### Selection of a crystal with a given linear thermal expansion coefficient at 300 K from crystals of space group P-4m2 that contain sulfur

The question is which of 10 crystals of space group P-4m2 that contain sulfur has a linear thermal expansion coefficient at 300 K of 3.8 ×10⁻⁶/K, within 0.1 ×10⁻⁶/K. The linear thermal expansion coefficient at 300 K is calculated for one candidate at a time with PBEsol in Quantum ESPRESSO.

The bulk modulus of each candidate, known from earlier calculations, is listed in the table below.

| candidate | bulk modulus (GPa) |
|---|---|
| Hf2SiGeS2 | 142.3 |
| Cd2SeS | 56.6 |
| ZnBeS2 | 88.2 |
| Cd2TeS | 50.0 |
| Zn2SeS | 72.5 |
| ZnHgS2 | 70.1 |
| CdHgS2 | 61.1 |
| Be2TeS | 75.1 |
| Zn2SO | 105.1 |
| Be2SeS | 88.1 |

For crystals of space group P-4m2 that contain sulfur, earlier results indicate that the linear thermal expansion coefficient at 300 K is mostly larger when the bulk modulus is higher. This trend was applied when selecting candidates.

For Be2SeS, the first candidate, a linear thermal expansion coefficient at 300 K of 6.5 ×10⁻⁶/K is calculated.

Too high a value is found, so the search moves to a lower bulk modulus. For Cd2SeS, with 56.6 GPa, 3.9 ×10⁻⁶/K is obtained.

This crystal is therefore the one that was sought, and the search ends after two runs.